# Progress report: searching crystals of space group Imm2 for a chosen formation energy

Among 14 crystals of space group Imm2, we want one with a formation energy of -0.6554 eV/atom, accepting a deviation of up to 0.0900 eV/atom. The candidates are run one by one with PBEsol in VASP 6.6.1. For each candidate, the mean nearest-neighbour distance is known from previous calculations, as listed below.

| candidate | mean nearest-neighbour distance (Å) |
|---|---|
| HfTaGeO6 | 2.103 |
| ZrHfGa2P4F2 | 2.329 |
| Zn3SnO4 | 1.973 |
| Hg3TeSeS | 2.646 |
| Sc2AlN3 | 1.973 |
| Al4Ag3AuO8 | 1.956 |
| Zn5TeSe3S | 2.435 |
| Rb2Al2As2O7 | 1.951 |
| In3BiAsP | 2.658 |
| GeBi2Te2S2 | 2.661 |
| V2SiSnO8 | 1.842 |
| MgZn3CdSe5 | 2.481 |
| AlW2Mo2S8 | 2.312 |
| Si3SnO8 | 1.795 |

Among crystals of space group Imm2, a larger mean nearest-neighbour distance has mostly gone together with a higher formation energy in earlier results. That trend helps decide which candidate to try next.

Our first calculation was for ZrHfGa2P4F2. Its formation energy is -0.9875 eV/atom. That is too low, so the next candidate should have a larger mean nearest-neighbour distance. We chose Zn5TeSe3S, whose mean nearest-neighbour distance is 2.435 Å, and it gives -0.6176 eV/atom. The result lies close enough to -0.6554 eV/atom, which makes this crystal the one we wanted. The search ended after two runs.